Using PET-MAD-S 1.6 in UPET 0.3.1, we look for the biaxial strain in the (001) plane that brings the density of Hf3WO8 (Cmmm) to 9.64 g/cm³, within 0.01 g/cm³. We're limited here, because the only settings available for a run are -1.5, -1, -0.5 and 0 %.

We start at 0 %, which gives 9.56 g/cm³. What we have so far is too low. Physics helps here: stretching a crystal usually lowers its density. Following that, the next setting is −0.5 %, and it gives 9.60 g/cm³. A straight line through the last two runs reaches the target at about −1.00 %. The nearest setting we can use is −1 %, and it gives 9.63 g/cm³. That is close enough, and with three runs made the search is finished.